The question is which of 8 crystals of space group Pnma that contain oxygen reaches an electronic permittivity of 3.85, with a tolerance of 0.03. Candidates are calculated individually with r2SCAN in the unnamed plane-wave code.

For each candidate, the minimum direct gap from earlier calculations is given below.

| candidate | minimum direct gap (eV) |
|---|---|
| YAlO3 | 6.268 |
| ScTa3O9 | 3.177 |
| ThO2 | 4.022 |
| LaTa3O9 | 3.312 |
| YTa3O9 | 3.268 |
| Lu3NbO7 | 3.243 |
| La3NbO7 | 3.465 |
| Y3NbO7 | 3.489 |

The candidates are crystals of space group Pnma that contain oxygen. For such crystals of space group Pnma that contain oxygen, earlier results link a larger minimum direct gap with a lower electronic permittivity in most cases. The choice relies on this link. For the first candidate, ScTa3O9, the electronic permittivity comes out as 5.35. Since the value is above the target, a crystal with a larger minimum direct gap is chosen next. This is YAlO3 (6.268 eV), which gives 3.85. This crystal meets the target, which ends the search.